This section describes a search among 10 crystals that contain indium for a maximum zone-centre phonon frequency without LO shift of 129.9 cm⁻¹, within a tolerance of 20.0 cm⁻¹. Each candidate was calculated in turn with PET-OMAD-S as implemented in UPET. From earlier calculations, the bulk modulus of each candidate is known. We list these values here.

```
candidate    structure  bulk modulus (GPa)
InB2N3              Cm              156.60
In5As2PN2          R3m               71.92
AlIn4N5            R3m              140.46
In2Se3            R-3c               63.58
Ga2InBiSb2        P3m1               42.68
AlIn4BAs6         P3m1               60.22
Al2Ga2InAs5      I-4m2               62.88
AlGa2In3P6        C222               71.58
Sr2InTlCd4        R-3m               36.24
AlIn2As3          P3m1               56.95
```

For crystals that contain indium, earlier results indicate that the maximum zone-centre phonon frequency without LO shift is mostly higher where the bulk modulus is higher. The choice of candidates follows this trend.

For the first candidate, AlIn4BAs6, the calculation yields a maximum zone-centre phonon frequency without LO shift of 575.8 cm⁻¹. Too high a value calls for a lower bulk modulus. The next candidate is Sr2InTlCd4, at 36.24 GPa, and it gives 137.2 cm⁻¹. This crystal therefore meets the requirement, and no further candidates need to be calculated.